## The band gap across crystals that contain arsenic and the crystal closest to a target

Target: a band gap of 1.79 eV, with a tolerance of 0.04 eV, from a pool of 10 crystals that contain arsenic. We calculate candidates one by one with revTPSS in VASP. The crystal structures were relaxed beforehand with PBEsol, a different method from the one used here. This table gives the known mean atomic mass for every candidate.

\begin{tabular}{lrr}
\hline
candidate & structure & mean atomic mass (u) \\
\hline
OsPbAsP & P3m1 & 126 \\
Al2InAsP2 & P3m1 & 51 \\
MnPbAsP & P3m1 & 92 \\
AlGaInAs3 & Pmn2\_1 & 73 \\
Sc2AsN & Cm & 45 \\
KCrAs2O7 & C2 & 32 \\
AlGaInAs3 & Cm & 73 \\
In5Sb2As2P & R3m & 100 \\
Ga3InAs3P & Pm & 72 \\
MnAs & NiAs type & 65 \\
\hline
\end{tabular}

For crystals that contain arsenic, earlier results point to a pattern: when the mean atomic mass is higher, the band gap is mostly smaller. We choose candidates with that in mind.

For AlGaInAs3 (Cm), the first candidate, the band gap is 0.77 eV. The result falls short, so we pick KCrAs2O7, whose mean atomic mass is lower at 32 u. We get 1.81 eV. That is close enough to 1.79 eV. This crystal is the answer, and the search took two runs.